At which biaxial strain in the (100) plane does the minimum direct gap of SiO2 (I-42d) reach 6.516 eV, within 0.020 eV? Calculations with r2SCAN in VASP answer this. Runs could be performed at -2.4, -1.2, 0, +1.2 and +2.4 % and at no other settings.

To begin with, a run at +1.2 % gives 6.396 eV. Too low as it stands, the result leaves the direction open, so the next run is placed at +2.4 %. It gives 6.259 eV. On a straight line through the two latest results, the target falls at about +0.1 %, and the run at 0 %, the nearest available setting, gives 6.526 eV. Since this is within the tolerance of the target value, the search was complete after three runs.